Matching a target band gap within crystals that contain arsenic

Among 10 crystals that contain arsenic, I look for one whose band gap is 1.571 eV within 0.060 eV. Each candidate gets its own revPBE calculation in PySCF. I took the structures from an earlier relaxation with PBEsol.

For every candidate, the mean atomic mass is known in advance and given below.

| candidate | mean atomic mass (u) |
|---|---|
| Sb3AsS3 (R3m) | 76.6 |
| InAs (zinc blende) | 94.9 |
| Bi3AsS3 (R3m) | 114.0 |
| Al3InAs3P (Pm) | 56.4 |
| NbPb2AsO6 (Pmm2) | 67.8 |
| Al3As2P (P3m1) | 43.6 |
| In2AsP (R3m) | 83.9 |
| AlAs (zinc blende) | 51.0 |
| AlIn3As3P (Pm) | 78.4 |
| Al2GaAs3 (P3m1) | 58.1 |

In earlier results for crystals that contain arsenic, the band gap mostly went down when the mean atomic mass went up. This guides the search.

I start with Bi3AsS3, which gives 1.028 eV.

The result is below the target. Next is In2AsP, with a lower mean atomic mass of 83.9 u, which gives 0.153 eV.

The rule of thumb fails for In2AsP: its result is further from the target. So the mean atomic mass does not settle it, and I keep searching. Since the value falls short of the target, we choose a lower mean atomic mass: Al3As2P (43.6 u), which gives 1.554 eV.

With this crystal the search is complete after three runs.